The target is a Debye temperature of 322.0 K, within 10.0 K. There are 10 crystals of space group P4/mmm that contain fluorine to choose from. Each is calculated in turn with PBEsol in Quantum ESPRESSO.

For each candidate, earlier calculations provide the mean nearest-neighbour distance. These values are given in the table.

| candidate | mean nearest-neighbour distance (Å) |
|---|---|
| Ca2SbF | 2.6004 |
| Sr2SbF | 2.7596 |
| Ba2SbF | 2.9253 |
| KLiF2 | 2.4501 |
| Rb2ClF | 3.0994 |
| BaPbF4 | 2.5865 |
| Na2HF | 2.3402 |
| Rb2IF | 3.4027 |
| Cs2HF | 3.0235 |
| CsKF2 | 2.8384 |

Earlier results for crystals of space group P4/mmm that contain fluorine show a trend. Those with a larger mean nearest-neighbour distance mostly have a lower Debye temperature. We use this to guide the choice.

For KLiF2, the first candidate, the calculated Debye temperature is 426.5 K. Too high. A crystal with a larger mean nearest-neighbour distance is next. CsKF2 has 2.8384 Å and gives 216.0 K. The last two results, on a straight line, put the target near 2.6429 Å in mean nearest-neighbour distance. The nearest remaining candidate, Ca2SbF (2.6004 Å), gives 341.4 K. Since the value is too high, we move to a larger mean nearest-neighbour distance. The candidate is Sr2SbF (2.7596 Å), which gives 268.9 K. The search ends without a match. From the results so far and the search rule, the wanted crystal should have a mean nearest-neighbour distance between 2.6004 Å and 2.7596 Å. No untried candidate lies in that range. The closest result was that of Ca2SbF, at 341.4 K.